**A search over the biaxial strain in the (0001) plane for a desired volume per atom in MgZn3O4 (P3m1)**

The aim is to determine the biaxial strain in the (0001) plane at which the volume per atom of MgZn3O4 (P3m1) reaches 11.968 Å³ to within 0.030 Å³. The question is addressed through calculations with PET-MAD-S 1.6 in UPET. Runs were possible at -3, -1.5, 0, +1.5 and +3 % only, and the discussion below is confined to these settings.

The first calculation, at 0 %, gives 11.800 Å³.

At +3 %, the calculation gives 12.064 Å³. This setting was selected because the preceding value was too low and because stretching a crystal usually gives it more volume.

Linear estimation from the two latest runs suggests a setting of about +1.9 %. The nearest available choice, +1.5 %, is calculated next and yields 11.956 Å³.

The deviation from the target is within the tolerance. The search is accordingly complete after three runs.

In summary, the complete sequence of runs is set out in the following table.

```
strain (%)  volume per atom (Å³)
0                         11.800
3                         12.064
1.5                       11.956
```